Goal: find among 11 crystals of space group Pmc2_1 one with a density of 8.859 g/cm³ within 0.100 g/cm³. Candidates are calculated one after another using MACE-MPA-0 in MACE.

Each candidate's mean atomic mass is known in advance:

| candidate | mean atomic mass (u) |
|---|---|
| BaSc2HfO6 | 50.2 |
| ZrGeO4 | 38.0 |
| CrFeAs2 | 64.4 |
| La2Te2BrCl | 108.1 |
| PbSnS2 | 97.5 |
| Ru2AsP | 77.0 |
| GaAlAs2 | 61.6 |
| PdPtGe2 | 111.7 |
| YNbO4 | 41.0 |
| CoCuSi2 | 44.7 |
| NiRuGe2 | 76.3 |

Known trend for crystals of space group Pmc2_1: mean atomic mass and density mostly rise together. The choice of candidates follows this.

CrFeAs2 is calculated first. It gives 7.484 g/cm³. That is too low. Next comes a crystal with a higher mean atomic mass: NiRuGe2, at 76.3 u. It gives 8.796 g/cm³. This crystal fits. The search is complete after two runs.